We wish to identify which of 13 sheets that contain tin comes within 2.0 N/m of an in-plane Young's modulus of 91.4 N/m. Each candidate is calculated separately in the unnamed code with r2SCAN.

For each candidate, the mean nearest-neighbour distance is known from earlier calculations and is shown below.

```
candidate   mean nearest-neighbour distance (Å)
Sn2BrN                                   2.3678
SnSe2                                    2.7164
NbSn3S8                                  2.5290
Zr3SnS8                                  2.5726
Si3SnSe4S4                               2.4143
ZrSnP2Cl2                                2.4533
SnSeS                                    2.6317
SnTeS                                    2.7320
NbSnS4                                   2.5008
SiSnSe2S2                                2.4392
Nb3SnS8                                  2.4909
PbSnS2                                   2.5926
SnPbSeS                                  2.6531
```

For sheets that contain tin, earlier results suggest a simple rule: where the mean nearest-neighbour distance is larger, the in-plane Young's modulus is mostly lower. We let this rule guide the search.

Our starting candidate is SnSe2, whose in-plane Young's modulus is found to be 64.2 N/m. We are below the target, so we look for a smaller mean nearest-neighbour distance. The choice falls on NbSn3S8, with 2.5290 Å, which gives 66.5 N/m. The result falls short of the target. Following the rule of thumb, we move to a smaller mean nearest-neighbour distance and calculate Si3SnSe4S4, whose mean nearest-neighbour distance is 2.4143 Å. The result is 92.2 N/m. This crystal meets the target within the tolerance, which concludes the search.